The question is which biaxial strain in the (001) plane gives AlGa5P2N4 (Cm) an in-plane stress of -3.46 GPa, allowing a deviation of 0.30 GPa. I answer it with MACE, at the MACE-MPA-0 level. The available settings are limited to -2, -1, +1 and +2 %. No other settings can be run.

At +2 % the result is 3.12 GPa. So far the result is too high. It is known that more stretching needs more tensile stress. This points me to +1 %, and that run gives 1.59 GPa. The linear estimate through the last two points is -2.3 %. Taking the nearest available setting, -2 %, I obtain -3.36 GPa. With this value inside the tolerance, the search is complete after three runs.